The aim is to find the biaxial strain in the (10-10) plane at which the density of Pr2O3 (P-3m1) reaches 6.93 g/cm³, within 0.01 g/cm³. Calculations with MACE-MPA-0 in MACE are used to answer this. Calculations are available only at -2, -1, 0, +1 and +2 %, so the question can be answered only for these settings.

A first calculation is made at 0 % and gives 6.82 g/cm³. It is known that stretching a crystal usually lowers its density. With the current value too low, the search therefore continues at -2 %, where the result is 6.93 g/cm³. In total two runs were needed, as this result falls within the tolerance.